This entry determines the strain along [110] under uniaxial stress at which the uniaxial stress of WMoN (I4_1md) reaches 7.2 GPa, within 0.8 GPa, using PBE calculations in CP2K 2026.2. Of all possible settings, only -2, -1, +1 and +2 % are covered by calculations.

A first calculation at -2 % returns -7.8 GPa.

Given that more stretching needs more tensile stress, and that the present result is too low, the search continues with +1 %. The value there is 3.9 GPa.

A straight line through the last two runs reaches the target at about +1.8 %. The nearest available setting is +2 %, which gives 7.6 GPa.

That result meets the target of 7.2 GPa within the tolerance, so no further runs are needed.